# Search for the biaxial strain in the (0001) plane that gives NbCrW2N4 (P3m1) the wanted in-plane stress

For NbCrW2N4 (P3m1), the biaxial strain in the (0001) plane was sought at which the calculated in-plane stress equals −6.20 GPa within 1.00 GPa. All runs used PET-OMat-S in UPET 0.3.1. Only the settings -2, -1, +1 and +2 % were accessible in the calculations.

Starting at +2 %, the calculation yields 11.77 GPa. The value obtained so far is too high. Since more stretching needs more tensile stress, the next run uses −1 %, which gives −6.78 GPa. With this value inside the tolerance, the search is complete.